Our question: at what biaxial strain in the (0001) plane does the elastic constant C13 of MgCN2 (R-3m) reach 64.5 GPa, within 0.6 GPa? We answer it with PBEsol calculations in Quantum ESPRESSO. The available settings are -1.2, 0, +1.2 and +2.4 %. No values in between can be computed here.

We begin with a run at 0 %. It returns 60.4 GPa. We are too low, and one point says nothing about the slope. Next we run at +2.4 %, and get 52.7 GPa. A linear estimate from the last two runs puts the target near -1.3 %. We take the closest setting we have, -1.2 %. The result is 64.6 GPa. This is within the tolerance, and the search ends. In total we made three runs.